TaNbN2 (P-6m2): strain along [0001] under uniaxial stress required for a given mean nearest-neighbour distance

The aim was to find the strain along [0001] under uniaxial stress at which the mean nearest-neighbour distance of TaNbN2 (P-6m2) reached 2.226 Å, within 0.001 Å. This was determined by calculations with PBE in GPAW. At no setting other than -2, -1, 0, +1 and +2 % was a run possible.

At 0 %, the starting point, the result was 2.233 Å. It was known that stretching a crystal usually moves its atoms apart. As the value was too high, -1 % was chosen next, and it gave 2.226 Å. This was within the tolerance, and the search ended.